Which of these 12 crystals that contain potassium has a density of 5.1 g/cm³, within 0.1 g/cm³? I calculate the density one candidate at a time, with PET-OMat-S+D3(BJ) in UPET. I already have the mean atomic mass for each candidate. It is listed here:

| candidate | structure | mean atomic mass (u) |
|---|---|---|
| K2Li3GaO4 | P2_1/c | 23.27 |
| K3ScCl6 | Fm-3m | 37.50 |
| KH2N | P4_2/ncm | 13.78 |
| K2TlAgF6 | Fm-3m | 50.44 |
| K2LaAgCl6 | Fm-3m | 53.77 |
| K3HI2 | P4/mmm | 62.02 |
| K3InCl6 | Fm-3m | 44.48 |
| KPH2SO3 | Cm | 19.02 |
| KInTe2 | I4/mcm | 102.28 |
| K2Ag2TeSe | P4mm | 83.42 |
| KNbO3 | C2/m | 36.00 |
| KNiF3 | cubic perovskite | 30.96 |

I rely on a trend seen in earlier results for crystals that contain potassium: a higher mean atomic mass usually means a higher density.

I begin with K3HI2 and get a density of 2.5 g/cm³.

Too low a result was obtained, and the next candidate, KInTe2, was picked for its higher mean atomic mass of 102.28 u. Its result is 5.1 g/cm³.

That is the crystal sought. I needed two runs to find it.